The aim was to find the pressure at which the basal-plane lattice thermal conductivity at 300 K of CaZn2As2 (P-3m1) came to 8.0 W/(m K), within 0.1 W/(m K). The runs used PET-OMAD-S+D3(BJ) in UPET. Only a fixed set of settings was available for the simulations: 0, 2, 4 and 6 GPa.

The initial run was made at 0 GPa and gave 5.9 W/(m K). The first run had used the setting at one end of the range, and its value came out too low. That left only settings on one side, so the next run used 2 GPa, which gave 6.9 W/(m K). A straight line through the last two runs reached the target at about 4.2 GPa. The nearest available setting was 4 GPa, which gave 7.6 W/(m K). Fitting a straight line to the last two runs gave an estimate of about 5.1 GPa. The closest available setting was 6 GPa, and it yielded 8.0 W/(m K). That was close enough to 8.0 W/(m K), and the search ended after four runs.